Search across 11 crystals that contain germanium. Target density: 10.0 g/cm³ ± 0.2 g/cm³. Each candidate is run with PBEsol in SIESTA.

Mean atomic mass, already available, per candidate:

| candidate | mean atomic mass (u) |
|---|---|
| Hf5GeN8 (Pm) | 77 |
| Pd6SiGe2 (P-6) | 90 |
| GeN2 (Pa-3) | 34 |
| W2MoSi3Ge3 (C2) | 85 |
| Ge2SeS (P4/mmm) | 64 |
| Ni2PdPtSi2Ge2 (Pm) | 78 |
| TiTaSi3Ge (C222) | 64 |
| GaCu6Ge (Pmm2) | 65 |
| ZnAl2GeO6 (I4/m) | 29 |
| SiGeN2O (Cc) | 29 |
| Si3Ge (R3m) | 39 |

The choice follows a trend seen before in crystals that contain germanium. A higher mean atomic mass there mostly means a higher density. Hf5GeN8 is run first and gives 8.4 g/cm³. The result is below target, so Pd6SiGe2, with a higher mean atomic mass of 90 u, is next. It gives 10.3 g/cm³. The last two points, joined by a straight line, reach the target at mean atomic mass ≈ 88 u. Next W2MoSi3Ge3 (85 u): 9.9 g/cm³. This crystal is the one the search was looking for.